## Progress report: searching crystals that contain indium for a chosen minimum direct gap

This search covers 15 crystals that contain indium. The aim is a minimum direct gap of 1.552 eV, with a tolerance of 0.070 eV, and the minimum direct gap is computed with LDA (VWN) in FLEUR for one candidate at a time. We did not relax the structures with the same method. They had been relaxed with r2SCAN before these calculations.

Below is the mean atomic mass of each candidate, which is available before any of the new calculations.

\begin{tabular}{lrr}
\hline
candidate & structure & mean atomic mass (u) \\
\hline
GaIn2N3 & I4/mmm & 56.90 \\
Ga3InP4 & P-43m & 55.99 \\
InTlS2 & P6\_3/mmc & 95.83 \\
Li2GaInS4 & I-42m & 40.83 \\
AlInCdTe4 & I-4 & 109.23 \\
Al3InO6 & R-3 & 29.18 \\
GaInAg2S4 & I-42m & 66.07 \\
InP & zinc blende & 72.90 \\
AlIn2P3 & I-4m2 & 58.26 \\
RbInS2 & I4/mcm & 66.10 \\
InTlTe2 & I4/mcm & 143.60 \\
InAgO2 & R-3m & 63.67 \\
Y2ScInN4 & Cm & 49.20 \\
Al2GaInP4 & Amm2 & 45.30 \\
Sc2AlIn3N6 & Amm2 & 45.45 \\
\hline
\end{tabular}

Among crystals that contain indium, a higher mean atomic mass has mostly gone together with a smaller minimum direct gap in earlier results. That trend helps decide which candidate to try next.

For the first candidate, GaIn2N3, the result is 0.942 eV.

This falls short of the target. A candidate with a lower mean atomic mass is needed, and Li2GaInS4, with a mean atomic mass of 40.83 u, gives 1.838 eV.

The last two results define a straight line that reaches the target at a mean atomic mass of about 45.96 u. Among those left, Sc2AlIn3N6 is closest (45.45 u), and its result is 1.522 eV.

This crystal meets the target within the tolerance, so no further candidates were needed after three runs.